Among 14 crystals that contain tellurium, one with a density of 5.18 g/cm³, within 0.20 g/cm³, was sought. The density was calculated for one candidate at a time with UPET at the PET-OMat-S+D3(BJ) level. The mean atomic mass, already known for each candidate, is listed in the following table.

```
candidate      structure  mean atomic mass (u)
Ga3InTe2Se2         P3m1                  92.1
Al8Te2Se3S3         P3m1                  50.3
Ga4Te3Se              Pm                  92.6
Mg3Te2Se            P3m1                  67.8
ScCuTe2             P3m1                  90.9
Cd3HgTe4           P-43m                 131.0
Sc6Te7Se2           C2/m                  88.1
La2ZnP2Te          P-6m2                  88.8
Ga6In6TeSe5S6       P31m                  75.9
Cu2HgSiTe4           I-4                 108.3
MoTeS             P6_3mc                  85.2
K2AlInTe4          I-42m                  91.3
Hg4Te2SeS             Pm                 146.1
Bi5SbTe7Se2         P3m1                 147.9
```

Among crystals that contain tellurium, a higher mean atomic mass has mostly been found together with a higher density in earlier results. The choice of the next candidate is guided by this.

The calculations began with Hg4Te2SeS, whose density came out as 7.72 g/cm³. A result above the target was obtained, so Ga4Te3Se was selected, having a lower mean atomic mass of 92.6 u. The calculation gave 5.39 g/cm³. A linear estimate from the last two results indicated a mean atomic mass of about 87.8 u. The nearest remaining candidate, Sc6Te7Se2 (88.1 u), yielded 5.28 g/cm³. The search was concluded with Sc6Te7Se2, whose value of 5.28 g/cm³ meets the target of 5.18 g/cm³. Altogether, three runs were needed.